Using PBEsol in VASP 6.6.1, we calculate the density of 15 crystals that contain nickel one by one until a value of 9.938 g/cm³, within 0.200 g/cm³, is found. The mean atomic mass of each candidate is already known and is listed in the table below.

| candidate | structure | mean atomic mass (u) |
|---|---|---|
| NiP2O6 | P-31m | 24.07 |
| La2CrNiO6 | R-3 | 48.45 |
| NiAg3 | Pmm2 | 95.58 |
| Al6Co2NiCuPt2 | Pmm2 | 66.01 |
| Nd2NiO4 | I4/mmm | 58.74 |
| TiCo2Ni | P4/mmm | 56.11 |
| NiO2 | I4/m | 30.23 |
| HfNiPt2Si4 | Pm | 92.46 |
| Co2Ni3Si10 | R-3m | 38.32 |
| NiCu | NiAs type | 61.12 |
| Al2Ni3Cu2Rh | Fmm2 | 57.51 |
| NiAg | P-3m1 | 83.28 |
| Al2Ni2Ag | R-3m | 55.84 |
| CoNiRu2 | Cm | 79.94 |
| HfAlNi2 | Heusler | 80.71 |

Among crystals that contain nickel, a higher mean atomic mass mostly goes with a higher density, as earlier results show. This tells us which candidates to try first.

The first candidate is Co2Ni3Si10. Its density is 5.001 g/cm³. We are below the target, so a crystal with a higher mean atomic mass comes next. For HfNiPt2Si4, with 92.46 u, the value is 10.159 g/cm³. We are above the target, so a crystal with a lower mean atomic mass comes next. For NiAg, with 83.28 u, the value is 10.111 g/cm³. The value for NiAg, 10.111 g/cm³, meets the target of 9.938 g/cm³. In total, three runs were needed.